I am looking for a crystal among 16 films that contain aluminium whose ionisation energy is 5.530 eV, within 0.050 eV. Each candidate is calculated in turn with r2SCAN+D3(BJ) in GPAW 26.7.0. Structural relaxation was done beforehand with PBEsol. Earlier calculations provide the band gap for all candidates, listed here.

<table>
<tr><th>candidate</th><th>crystal structure</th><th>film</th><th>band gap (eV)</th></tr>
<tr><td>Al2GaAs3(100)</td><td>I-4m2</td><td>4.0 Å</td><td>2.09</td></tr>
<tr><td>AlIn2P3(010)</td><td>Imm2</td><td>18.2 Å</td><td>1.53</td></tr>
<tr><td>AlCuTe2(11-20)</td><td>P3m1</td><td>4.2 Å</td><td>1.97</td></tr>
<tr><td>AlGa4As5(100)</td><td>Imm2</td><td>8.1 Å</td><td>1.34</td></tr>
<tr><td>AlGaInAs3(100)</td><td>–</td><td>8 Å, As at the surface</td><td>1.26</td></tr>
<tr><td>AlGaInN3(100)</td><td>P2_1</td><td>9.8 Å</td><td>1.79</td></tr>
<tr><td>GaAlP2(11-20)</td><td>R3m</td><td>7.7 Å</td><td>1.61</td></tr>
<tr><td>AlInP2(11-20)</td><td>R3m</td><td>8.0 Å</td><td>1.73</td></tr>
<tr><td>AlP(110)</td><td>zinc blende</td><td>3.9 Å</td><td>2.61</td></tr>
<tr><td>Li2AlAuAs2(11-20)</td><td>R3m</td><td>8.5 Å</td><td>0.79</td></tr>
<tr><td>Al2GaAs2P(11-20)</td><td>P3m1</td><td>5.9 Å</td><td>0.58</td></tr>
<tr><td>InAlN2(110)</td><td>I-42d</td><td>10.0 Å</td><td>1.39</td></tr>
<tr><td>AlGa2As3(11-20)</td><td>P3m1</td><td>8.0 Å</td><td>1.33</td></tr>
<tr><td>Al2Ga2In2As3P3(100)</td><td>–</td><td>8 Å, P at the surface</td><td>1.36</td></tr>
<tr><td>Al3AsP2(11-20)</td><td>P3m1</td><td>9.8 Å</td><td>1.19</td></tr>
<tr><td>Al2Ga2In2Sb3As3(100)</td><td>–</td><td>8 Å, Sb at the surface</td><td>0.57</td></tr>
</table>

For films that contain aluminium, those whose band gap is larger have mostly had an ionisation energy that is higher as well, according to earlier results. That guides which candidate comes next.

Starting with GaAlP2(11-20), the ionisation energy is 5.863 eV.

The result is above the target. I turn to a crystal with a smaller band gap, AlGaInAs3(100) (1.26 eV), which gives 5.262 eV.

The last two results, on a straight line, call for a band gap near 1.42 eV. InAlN2(110) comes closest with 1.39 eV and gives 5.512 eV.

With this, the crystal that meets the target of 5.530 eV is found, and the search ends.